Task: find the biaxial strain in the (001) plane at which WMoO6 (P2_1/m) has a minimum direct gap of 1.751 eV ± 0.040 eV, using PBE in CP2K. The calculations use structures relaxed previously with rVV10. Calculations are limited to the settings -2, -1, 0, +1 and +2 %.

At +2 %, the first result is 2.539 eV. The first run used an end setting of the range and its result was too high, so only settings on one side remain. The next is +1 %, which gives 2.361 eV. From a straight line through the last two points, the target lies at about -2.4 %. At -2 %, the nearest available setting, the run gives 1.769 eV. That meets the target 1.751 eV within the tolerance. Search complete after three runs.